The aim was to identify the biaxial strain in the (001) plane at which TaCrP8 (C2) has a mean nearest-neighbour distance of 2.2620 Å, within 0.0030 Å. To this end, PBEsol calculations were carried out with VASP. The available settings are restricted to -2, -1, 0, +1 and +2 %.

A first run at +1 % gave 2.2471 Å. The value obtained so far was too low. Since stretching a crystal usually moves its atoms apart, the search moved to +2 %, which gave 2.2621 Å. The target of 2.2620 Å is thus met within the tolerance, and the search was concluded after two runs. Interpolation between the runs places a value of exactly 2.2620 Å at about +1.99 %.